## Finding a crystal with a target minimum direct gap among sheets that contain selenium

This search targets a minimum direct gap of 1.53 eV (within 0.05 eV) among 11 sheets that contain selenium. I calculate candidates one by one with PBE+D3(BJ) in CP2K. Earlier calculations give the mean nearest-neighbour distance for each candidate, as summarised below.

```
candidate           form  mean nearest-neighbour distance (Å)
PbAsSe      single layer                                2.578
Al2TeSe         3 layers                                2.552
SnSeS           5 layers                                2.664
GeAsSe      single layer                                2.413
Sn2SeS3     single layer                                2.629
SnSe2       single layer                                2.744
BiSbSe3         2 layers                                2.875
Al8Te2Se5S  single layer                                2.460
Sb4Te4SeS   single layer                                2.915
In8Te2Se5S  single layer                                2.672
SnAsSe      single layer                                2.538
```

Among sheets that contain selenium, a larger mean nearest-neighbour distance has mostly gone with a smaller minimum direct gap in earlier results, and I rely on this to choose among the candidates.

For the first candidate, Sb4Te4SeS, the calculation gives 0.91 eV.

The value lies below the target, so I select In8Te2Se5S, with a smaller mean nearest-neighbour distance of 2.672 Å. I find 1.50 eV.

The value agrees with 1.53 eV within the tolerance, so this crystal is the answer to the search.